Finding a target mean nearest-neighbour distance for PtIrWMo (Pmm2) by varying the strain along [001] under uniaxial stress

At which strain along [001] under uniaxial stress does the mean nearest-neighbour distance of PtIrWMo (Pmm2) reach 2.7542 Å, within 0.0006 Å? We answer this with calculations using PBE in CP2K. Runs are available at -2, -1, 0, +1 and +2 % and at no other settings.

Starting at 0 %, the calculation returns 2.7525 Å. We are below the target, so we need a second point to see the trend. At +2 % we get 2.7470 Å. A straight line through the last two runs reaches the target at about −0.6 %. The nearest available setting is −1 %, which gives 2.7553 Å. No setting reaches the target within the tolerance. The target of 2.7542 Å lies between the results for the neighbouring settings −1 % and 0 %, but neither result is close enough. The closest is −1 %, with 2.7553 Å. A straight line between the two results reaches the target at about −0.6 %.